This section searches 11 gallium-doped crystals for a maximum gap near the Fermi level of 2.296 eV ± 0.100 eV. Calculations use r2SCAN+D4 in the unnamed plane-wave code, one candidate at a time.

Values of the distance to the site's neighbours, known from earlier calculations, are:

```
candidate    crystal structure                      defect  mean distance to neighbours (Å)
BaIn2O4                 P2_1/m  Ga-doped, cell of 28 atoms                             2.07
AlN                   wurtzite  Ga-doped, cell of 72 atoms                             1.94
Zn7TeSe2S4                 R3m  Ga-doped, cell of 42 atoms                             2.55
CdCuAgSiTe4                I-4  Ga-doped, cell of 40 atoms                             2.76
InCuSiSe4                  I-4  Ga-doped, cell of 35 atoms                             2.41
CdHgS2                     R3m  Ga-doped, cell of 28 atoms                             2.31
MgZn6Te7                   R3m  Ga-doped, cell of 42 atoms                             2.77
ZnInAsSe                   R3m  Ga-doped, cell of 28 atoms                             2.61
CuPN2                    I-42d  Ga-doped, cell of 32 atoms                             1.88
HgZnTe2                    R3m  Ga-doped, cell of 28 atoms                             2.79
ZnCN2                    I-42d  Ga-doped, cell of 48 atoms                             2.07
```

In earlier results for gallium-doped crystals, distance to the site's neighbours and maximum gap near the Fermi level mostly move in opposite directions: a larger distance to the site's neighbours means a smaller maximum gap near the Fermi level. This informs which candidate is tried. First calculated: Ga-doped CdCuAgSiTe4, with a maximum gap near the Fermi level of 0.322 eV. This is too low, so a crystal with a smaller distance to the site's neighbours is next: Ga-doped CdHgS2, with 2.31 Å. It gives 0.620 eV. Too low. Next candidate with a smaller distance to the site's neighbours: Ga-doped CuPN2 (1.88 Å), result 2.235 eV. This is the crystal being searched for, and the search ends.